At which biaxial strain in the (100) plane does the minimum direct gap of HfTi3O8 (P2/m) reach 2.472 eV, within 0.004 eV? Calculations with PBE+U in SIESTA are used to answer this. The crystal structures had been relaxed beforehand with LDA. Calculations are available at -1.5, -1, -0.5 and 0 % and at no other settings.

A first calculation is made at −1 % and returns 2.433 eV. This is too low. Since a single run does not show in which direction to move, a second run is made at −0.5 %. It gives 2.404 eV. A straight line through the last two runs reaches the target at about −1.67 %. The nearest available setting is −1.5 %, which gives 2.474 eV. This lies within the tolerance of the target, and the search ends after three runs.

Gathered here, in the order of their execution, are all the runs described in this section.

| strain (%) | minimum direct gap (eV) |
|---|---|
| −1 | 2.433 |
| −0.5 | 2.404 |
| −1.5 | 2.474 |